### Volume per atom of Tl2SiF6 (Fm-3m) as a function of biaxial strain in the (111) plane

At which biaxial strain in the (111) plane does the volume per atom of Tl2SiF6 (Fm-3m) come to 16.36 Å³, within 0.02 Å³? Runs with PET-OMAD-S in UPET 0.3.1 were made to find out. Only the settings -3, -2, -1 and 0 % were available for the runs.

The first run, at 0 %, gave 16.61 Å³.

Because stretching a crystal usually gives it more volume and the value so far was too high, the setting -1 % was tried next. It gave 16.48 Å³.

A linear estimate from the last two runs put the target at about -1.9 %. The run was made at -2 %, the nearest available, and gave 16.36 Å³.

This was close enough to 16.36 Å³, and the search was closed after three runs.